At what shear strain between [110] and [001] does the band gap of ZnS (zinc blende) come to 1.992 eV, within 0.008 eV? Calculations with PBEsol in GPAW 26.7.0 will settle this. It is worth stating the constraint explicitly: the only settings available for runs are 0, +1.5, +3 and +4.5 %.

At +1.5 %, the starting point, the result is 2.042 eV. The result lies above the target, and one run alone does not tell us the direction. At +3 % we get 1.992 eV. With 1.992 eV at +3 %, the target is met. In total we needed two runs.